Finding a crystal with a given minimum direct gap among crystals that contain germanium

The aim was to find, among 12 crystals that contain germanium, one whose minimum direct gap is 1.802 eV to within 0.090 eV, calculating candidates one after another with vdW-DF-cx in VASP. Earlier calculations provide the volume per atom for the candidates, as summarised in the table.

```
candidate,structure,volume per atom (Å³)
GeSb2Se4,R3m,25.295
Si7Ge,Amm2,20.553
Ge2As2Te5,P-3m1,27.030
TaInGe2O6,P4/mmm,13.230
GeSnO3,cubic perovskite,12.975
SiGe,wurtzite,21.715
TiGeO3,cubic perovskite,11.411
HfGeO3,cubic perovskite,13.426
Si3Ge5Sn2,Imm2,24.364
MgGeO3,Cmcm,9.341
HfGeO4,Cmmm,10.978
ZrGeO3,cubic perovskite,13.795
```

Among crystals that contain germanium, a larger volume per atom has mostly gone with a smaller minimum direct gap in earlier results, and this guides which candidate to try.

We started with MgGeO3, which gives 2.623 eV.

The result exceeds the target, so the next choice was ZrGeO3, with its larger volume per atom of 13.795 Å³. It gives 1.822 eV.

The target, 1.802 eV, is thus matched within the tolerance, and the search ends with this crystal after two runs.